### Picking, from crystals of space group Cm that contain selenium, a crystal with a chosen maximum atomic spin moment

We are given 13 crystals of space group Cm that contain selenium and need one with a maximum atomic spin moment of 0.651 μB, to within 0.100 μB. Candidates are calculated one by one using PBE in VASP.

Earlier calculations give the following values of mean nearest-neighbour distance for the candidates.

| candidate | mean nearest-neighbour distance (Å) |
|---|---|
| Mg5MnTe4Se2 | 2.65 |
| MnHg5Te4Se2 | 2.71 |
| MgMnSeO | 2.26 |
| MnGeSb2TeSe4 | 2.65 |
| Zr2FeSe2S2 | 2.41 |
| MgMnSe2 | 2.56 |
| CdCuSeSO8 | 1.67 |
| MgFeSe2 | 2.50 |
| ZnFeSeS | 2.35 |
| MnZnCd2Se4 | 2.55 |
| MnZn5Te4Se2 | 2.56 |
| MnCd5Te4Se2 | 2.70 |
| MgNiSe2 | 2.41 |

Among crystals of space group Cm that contain selenium, earlier results show that the maximum atomic spin moment is mostly larger where the mean nearest-neighbour distance is larger. This rule guides the search.

1. We begin with MnZnCd2Se4 and obtain 4.291 μB.
2. To bring the value down, CdCuSeSO8 is calculated (mean nearest-neighbour distance 1.67 Å, smaller): 0.636 μB.

Since this crystal meets the target, the search is complete after two runs.